## Screening of crystals that contain sulfur for a prescribed Debye temperature

The search covers 12 crystals that contain sulfur, with a target Debye temperature of 257 K and a tolerance of 10 K. Calculations are made with PET-OMat-S in UPET 0.3.1, one candidate at a time.

Each candidate is listed below together with its known mean atomic mass.

| candidate | mean atomic mass (u) |
|---|---|
| MgCd2Se2S (Imm2) | 73.19 |
| Hg8Te3Se4S (P3m1) | 145.97 |
| Rb2Pt3Se2S2 (Fmm2) | 108.69 |
| Cd5PbS6 (C2/m) | 80.13 |
| GeS (rock salt) | 52.34 |
| LiCrSeS (Cm) | 42.49 |
| ZnBeS2 (P6_3mc) | 34.63 |
| Sr3Nb2S7 (C2/m) | 56.09 |
| ScAgSeS (Cc) | 65.96 |
| TiHS2 (Cmcm) | 28.25 |
| ZnCd3S4 (P-43m) | 66.36 |
| Hg4Te2SeS (P3m1) | 146.07 |

The choice is guided by a trend seen in earlier results for crystals that contain sulfur: as the mean atomic mass rises, the Debye temperature mostly falls.

For TiHS2, the first candidate, the Debye temperature comes out as 432 K. The result is too high. Cd5PbS6, whose mean atomic mass is higher at 80.13 u, follows and gives 261 K. The search among the crystals ends here, since this one fulfils the condition.